The question was which of 17 crystals that contain oxygen had a density of 7.47 g/cm³, within 0.20 g/cm³. The density was calculated for one candidate at a time with r2SCAN in the unnamed code. Each candidate's mean atomic mass had been known before the search and is given here.

| candidate | mean atomic mass (u) |
|---|---|
| ZrSnO4 (I4_1/a) | 45.66 |
| SiO2 (I-42d) | 20.03 |
| LaAlO3 (R-3c) | 42.78 |
| Cu2O (Fd-3m) | 47.70 |
| ZnCdO2 (Cm) | 52.45 |
| Ta2O5 (Cmmm) | 63.13 |
| Zr3SnO8 (I-42m) | 43.36 |
| SnO2 (P4_2/nmc) | 50.24 |
| Sc2ZrPbO6 (R32) | 48.43 |
| ScWO4 (Cmmm) | 48.80 |
| ZnCd2O3 (Cmc2_1) | 56.37 |
| HgO (P3_221) | 108.29 |
| GdBi2ClO4 (P4/mmm) | 84.33 |
| CaZnC2O6 (R-3) | 22.55 |
| K2BiSbO4 (C2) | 59.12 |
| KNbO3 (R3m) | 36.00 |
| BaSrZr2O6 (R3m) | 50.34 |

The choice of candidates followed earlier results for crystals that contain oxygen, in which a higher mean atomic mass mostly came with a higher density.

The search began with KNbO3, which gave 4.59 g/cm³.

To raise the value, K2BiSbO4 was calculated next, its mean atomic mass being 59.12 u and thus higher. The result was 5.19 g/cm³.

Too low. The search moved to a higher mean atomic mass and chose GdBi2ClO4, at 84.33 u, which gave 8.23 g/cm³.

A candidate with a lower mean atomic mass was needed because the result was too high. Ta2O5, with 63.13 u, gave 7.60 g/cm³.

With this result the crystal sought was found, and no further candidates were calculated.